**Finding the strain along [001] under uniaxial stress that gives GaSb (zinc blende) a target volume per atom**

Which strain along [001] under uniaxial stress brings the volume per atom of GaSb (zinc blende) to 28.65 Å³, within 0.02 Å³? The answer is sought with PBEsol in GPAW. Calculations are available only at the following settings: 0, +1, +2 and +3 %.

Starting at +3 %, the run gives 28.89 Å³. The value so far is too high. Since stretching a crystal usually gives it more volume, the next run moves to +1 %, which gives 28.65 Å³. That falls within the tolerance, which ends the search. It took two runs in total.